The in-plane stress of WO3 (P4/nmm) should come to -3.43 GPa, within 0.70 GPa. Runs with PBEsol in CP2K search for the biaxial strain in the (001) plane that gives it. The only available settings are -1.5, -0.75, +0.75 and +1.5 %.

The first run, at +1.5 %, gives 7.17 GPa. More stretching needs more tensile stress. With the current value too high, the next setting is +0.75 %, which yields 3.60 GPa.

The linear estimate from the last two runs is about -0.73 %, so the next run is at -0.75 %, the nearest setting: -3.58 GPa. The result is within tolerance, which ends the search after three runs.

All runs described above, in the order they were made:

```
strain (%),in-plane stress (GPa)
1.5,7.17
0.75,3.60
-0.75,-3.58
```